Which of 12 crystals of space group I-4 has a refractive index at 589 nm with excitons of 1.474, to within 0.010? To answer this, candidates are calculated one after another with HSE06+BSE, using VASP 6.6.1. Structural relaxation had been carried out in advance with r2SCAN, and the resulting geometries were used as given.

Each candidate's mean atomic mass, known beforehand, is given in the following table.

```
candidate  mean atomic mass (u)
Na2BeSnS4                 37.74
Zr2GeSnO8                 41.81
HfGe5N8                   46.69
Mg2SiGeN4                 25.67
YScV2O8                   30.31
Ca2SiGeN4                 29.61
Zr2SiGeO8                 34.26
Ba2SiGeN4                 53.93
AlPS4                     31.03
Sr2SiGeN4                 41.50
Zr2TiGeO8                 35.91
AlPO4                     20.33
```

For crystals of space group I-4, a higher mean atomic mass has mostly been accompanied by a higher refractive index at 589 nm with excitons in earlier results. This relation is used to direct the search.

The first candidate is Ca2SiGeN4, whose refractive index at 589 nm with excitons comes out as 2.351. The last result is too high, so a crystal with a lower mean atomic mass was taken next: AlPO4, with a mean atomic mass of 20.33 u. It gave 1.481. This identifies the crystal sought, and no further candidates need to be examined.